**Finding the biaxial strain in the (10-10) plane that gives MgCdS2 (P3m1) a chosen density**

The task here is to find the biaxial strain in the (10-10) plane that brings the density of MgCdS2 (P3m1) to 3.43 g/cm³, with a tolerance of 0.01 g/cm³. The answer comes from calculations with MS1 using VASP. Calculations are available only at the following settings: -1, 0, +1 and +2 %.

At -1 %, the first calculation gives 3.47 g/cm³. The value so far is too high. Since stretching a crystal usually lowers its density, the next setting should lie on the side this indicates, so we try +1 %. It gives 3.40 g/cm³. A straight line through the last two runs reaches the target at about +0.1 %. The nearest available setting is 0 %, which gives 3.43 g/cm³. That is close enough to 3.43 g/cm³, and the search stops after three runs.

The table below lists all of these runs in the order in which they were made.

| strain (%) | density (g/cm³) |
|---|---|
| -1 | 3.47 |
| 1 | 3.40 |
| 0 | 3.43 |